From a set of 11 single layers, a crystal with an electron affinity of 3.9 eV is sought, with a tolerance of 0.1 eV. The electron affinity is computed for one candidate at a time using LDA in SIESTA 5.4.2. Prior to these calculations, all structures were relaxed with r2SCAN+rVV10.

The table below lists the previously calculated band gap for each of the candidates.

```
candidate  band gap (eV)
GeSnS3             1.883
Hg2MoO4            2.457
WMoTe4             1.079
MgH2O2             3.899
SnBiSbTe4          0.740
MoTe4Br            1.078
MoSe2              1.486
WTe2               1.079
Ge2Sb2S5           0.612
TiGeO3             1.707
Ge2Sb2Se5          0.609
```

Earlier results for single layers show that those with a larger band gap mostly have a smaller electron affinity. This relation is used to guide the choice of candidates.

The first candidate is Ge2Sb2S5, whose electron affinity comes out as 5.0 eV. This is too high, so a crystal with a larger band gap is chosen next: TiGeO3, with a band gap of 1.707 eV. It gives 4.2 eV. On a linear estimate from the last two results, the target corresponds to a band gap of about 2.118 eV. The candidate nearest to this is GeSnS3, at 1.883 eV, and the calculation gives 3.9 eV. This crystal is therefore the one sought, and the search ends after three runs.